The aim of this search is to find the share of Ga replaced by Al at which the Debye temperature of GaAs (zinc blende) reaches 325.6 K, within 3.0 K. Each setting is checked by a calculation with MACE-MPA-0 in MACE 0.3.16. The available settings are 0, 25, 50, 75 and 100 %, and runs at any other setting are not possible.

A first calculation at 100 % yields 364.1 K.
With the starting setting at the edge of what is available and its result above the target, the search can only proceed in one direction. It moves to 50 %, where the calculation returns 325.1 K.
This result lies within the tolerance around the target of 325.6 K, so the search stops here after two runs.